LaYAl2O6 (P4/mmm): setting the lattice parameter a with the pressure

Using PBE in VASP 6.6.1, we look for the pressure that brings the lattice parameter a of LaYAl2O6 (P4/mmm) to 3.732 Å, with a tolerance of 0.002 Å. The available settings are limited to 0, 2.5, 5 and 7.5 GPa.

We start at 0 GPa and get 3.763 Å.

Our current value is too high, and pressure usually shortens the lattice parameters. The search therefore moves to 5 GPa, which gives 3.733 Å. The result falls within the tolerance, so the search is finished after two runs.